## Volume per atom of Zn6Cd2TeSeS6 (Pm) as a function of biaxial strain in the (100) plane

This search uses PET-OMAD-S in UPET 0.3.1 to find out at which biaxial strain in the (100) plane the volume per atom of Zn6Cd2TeSeS6 (Pm) comes to 22.24 Å³, within 0.04 Å³. The available settings are limited to 0, +1, +2 and +3 %.

Run one is at 0 % and comes out at 21.99 Å³. The value so far is too low. Since stretching a crystal usually gives it more volume, the next run uses +1 %, which gives 22.26 Å³.

That falls within tolerance, which finishes the search in two runs. An interpolation between the runs puts the exact value of 22.24 Å³ at about +0.93 %.